# Debye temperature of Ga3AsP2 (Cc) as a function of share of Ga replaced by In

For Ga3AsP2 (Cc), which share of Ga replaced by In gives a Debye temperature of 343.1 K? Within 4.0 K is close enough. Calculations with PBEsol in the unnamed code will tell. Calculations can be run at 33.3, 66.7, 83.3 and 100 %, and at no other setting.

At 83.3 %, the starting point, the value is 288.4 K. That is too low. A second point is needed to see the trend. At 100 % the value is 273.4 K. On a straight line through the last two results, the target lies at about 22 %. At 33.3 %, the nearest available setting, we get 345.0 K. This is within the tolerance, so the search ends.